# Finding the share of Ga replaced by Al that gives LiGaO2 (P4/mmm) its target bulk modulus

For LiGaO2 (P4/mmm), we are looking for the share of Ga replaced by Al that gives a bulk modulus of 191 GPa within 1 GPa. Each run is a PBEsol calculation in VASP 6.6.1. Runs are only possible at 0, 33.3, 66.7 and 100 %.

We started at 100 % and got 199 GPa. A value that is too high from the very end of the range narrows things down to one side. Our next run therefore used 66.7 %, and it returned 191 GPa. That is within the tolerance, so the search ends here after two runs.